The aim of this search is to find which of 9 crystals of space group R-3m that contain carbon has a density of states near the Fermi level of 0.189 states/eV per atom, within 0.006 states/eV per atom. The density of states near the Fermi level is calculated for one candidate at a time with r2SCAN+rVV10 in VASP. Prior to these calculations, the crystal structures had been relaxed with PBE. The table below gives the known mean atomic mass for every candidate.

```
candidate  mean atomic mass (u)
Ta2SiC                   100.50
TiTaC2                    63.21
TiWC2                     63.93
TiVC2                     30.71
Hf2SiC                    99.27
ScVC2                     29.98
TiNbC2                    41.20
Zr4HfC2N3                 60.94
Ti2CN                     30.44
```

The choice among the candidates draws on earlier results for crystals of space group R-3m that contain carbon, in which those with a higher mean atomic mass mostly also have a higher density of states near the Fermi level.

1. The first candidate is TiTaC2, whose density of states near the Fermi level comes out as 0.277 states/eV per atom.
2. As the value is too high, the search moved to a lower mean atomic mass, taking TiNbC2 (41.20 u). The outcome was 0.301 states/eV per atom.
3. Against expectation, the value for TiNbC2 lies further from the target, so the mean atomic mass cannot account for everything. The search is continued nonetheless. Since the value exceeds the target, the next candidate was chosen with a lower mean atomic mass. This is Ti2CN, at 30.44 u, and the result was 0.321 states/eV per atom.
4. The result for Ti2CN did not follow the rule of thumb and moved away from the target. The mean atomic mass is therefore not the sole determinant, and the search continues. Because the result is too high, a candidate with a lower mean atomic mass followed, namely ScVC2 with 29.98 u. The calculated value is 0.190 states/eV per atom.

This crystal is therefore the one sought, and the search is concluded after four runs.